Our target is a net spin moment per atom of 2.238 μB for MnCo (CsCl type), within 0.020 μB. We vary the thickness of a film with (110) faces and calculate each setting with r2SCAN in VASP 6.6.1. The crystal structures come from an earlier relaxation with PBEsol. At present the workflow accepts just the settings 4, 6, 7.9 and 9.9 Å.

The first run, at 4 Å, gives 2.715 μB. At the outermost setting the first run gives a value that is too high. The remaining candidates all lie on one side, and the next run, with 7.9 Å, gives 2.299 μB. The change goes the right way but does not reach the target yet. A run further on, at 9.9 Å, gives 2.249 μB. This is within the tolerance, so the search ends.